Which of 15 crystals that contain niobium has a formation energy of -3.12 eV/atom, within 0.10 eV/atom? To find out, the formation energy was calculated for one candidate after another with LDA in Quantum ESPRESSO 7.5.

For each of the candidates, the mean nearest-neighbour distance is known from previous calculations. These values are given below.

| candidate | mean nearest-neighbour distance (Å) |
|---|---|
| NbWMo (Fmm2) | 2.70 |
| NaLiNb2O6 (R3) | 1.95 |
| NbFeSb (half-Heusler) | 2.53 |
| Nb6IrSn (Pm-3) | 2.59 |
| LiNbO3 (R-3) | 1.92 |
| TiNbO4 (Cm) | 1.89 |
| NbS (P6_3/mmc) | 2.38 |
| NbVO4 (Pmn2_1) | 1.92 |
| Nb4N3 (I4/mmm) | 2.14 |
| TiNbCN (P4/mmm) | 2.15 |
| Ta2NbC3 (Ima2) | 2.14 |
| NbCoSn (half-Heusler) | 2.53 |
| Nb4ZnPt (C2/m) | 2.77 |
| ScNbPb2O6 (Pmm2) | 2.03 |
| NbMo (Cmm2) | 2.70 |

In earlier results for crystals that contain niobium, the mean nearest-neighbour distance and the formation energy mostly rise together, with a larger mean nearest-neighbour distance going with a higher formation energy, and this guided the choice.

For the first candidate, NbFeSb, the formation energy is -0.44 eV/atom. The value is above the target, so the next candidate has a smaller mean nearest-neighbour distance. This is TiNbO4 (1.89 Å), which gives -3.13 eV/atom. This is close enough to -3.12 eV/atom to meet the tolerance, so this crystal is the one that was wanted.